Question: which of 15 crystals that contain aluminium has a band gap of 1.3 eV, within 0.1 eV? Band gap was calculated one candidate at a time with r2SCAN in GPAW. The table lists the mean nearest-neighbour distance for each candidate, from previous calculations.

```
candidate     structure  mean nearest-neighbour distance (Å)
Al2In2Sb3As        Pmm2                                2.654
NaAl2AgTe4          I-4                                2.700
ZrTiTaAl5        P4/mmm                                2.823
Al3BN4            P-43m                                1.741
Al4In2P5N            Cm                                2.256
Al3NiCuPt          Amm2                                2.528
AlGaSe3            C2/m                                2.436
Al3BP4            P-43m                                2.174
Al2InAsP2            Cm                                2.411
Al2RhIr          P4/mmm                                2.594
AlIn2SbP2         I-4m2                                2.533
Al3In        Cu3Au type                                2.966
AlCo          CsCl type                                2.450
Sc2AlInN4          Cmmm                                2.173
AlIn2BAs4          Pmm2                                2.332
```

Previous results for crystals that contain aluminium say that a larger mean nearest-neighbour distance mostly means a smaller band gap, at least within this group. The search relies on that.

The first run, for Al3NiCuPt, gives 0.0 eV. Too low. Moving to a smaller mean nearest-neighbour distance, I ran Sc2AlInN4 (mean nearest-neighbour distance 2.173 Å) and got 1.4 eV. That is close enough to 1.3 eV to be within the tolerance, so this crystal is the one sought.